Which of 15 crystals that contain copper has a mean nearest-neighbour distance of 1.8725 Å, to within 0.0300 Å? I answer it with PBE in the unnamed plane-wave code, one candidate after another.

I start from the known mean atomic mass of the candidates, listed here.

```
candidate	mean atomic mass (u)
Cs2AlCuI6 (Fm-3m)	111.8
LuCuSeS (I4_1md)	87.4
NiCu2Sn (F-43m)	76.1
MgHfCu2O4 (P-3m1)	49.2
Mg3CdCu4O8 (Amm2)	35.5
NbCu3Se3S (R3m)	69.1
CuPdSi3Ge (R3m)	54.5
In6CoCu2Pd3 (P2/m)	99.5
CoNiCuRh (C2)	71.0
NiCu2Ag (F-43m)	73.4
CuAgPd2 (C2/m)	96.1
Cu2TeSe (P-6m2)	83.4
LaTa2CuO7 (I-4m2)	61.5
TmCuAs2 (P4/nmm)	95.6
In3Cu5 (P-6m2)	82.8
```

Among crystals that contain copper, a higher mean atomic mass mostly goes with a larger mean nearest-neighbour distance, according to earlier results. That guides which candidate I try.

The first candidate is CuAgPd2, with a mean nearest-neighbour distance of 2.7087 Å.

The value is too high. Next is MgHfCu2O4, with a lower mean atomic mass of 49.2 u, and it gives 1.8874 Å.

It falls within the tolerance, so this crystal is the one, found after two runs.